Goal: an ionisation energy of 6.140 eV for CdI2 (single layer), within 0.020 eV, set by biaxial strain in its plane. All runs are PBEsol calculations in GPAW. Runs are possible only at -3, -1.5, 0, +1.5 and +3 %.

Starting at 0 % gives 6.283 eV. The value is above target. To find the direction, the next run is at +3 %: 6.488 eV.

The last two runs, joined by a straight line, meet the target at roughly -2.1 %. The next run is at -1.5 %: 6.149 eV. The target is met within the tolerance, which ends the search.